We want to find the pressure at which Si7GeC6 (R3m) has a mean nearest-neighbour distance of 1.9037 Å, to within 0.0010 Å. The calculations use rev-vdW-DF2 in VASP. Calculations can be done at 0, 2, 4, 6 and 8 GPa and at no other settings.

Starting at 0 GPa, we obtain 1.9293 Å. So far the result is too high. We know that pressure usually brings the atoms closer together. That points us to 2 GPa, and this run gives 1.9229 Å. A linear estimate from the last two points puts the target near 8.0 GPa, so we run at 8 GPa, the closest setting, and get 1.9036 Å. This lands close enough to 1.9037 Å, and we stop.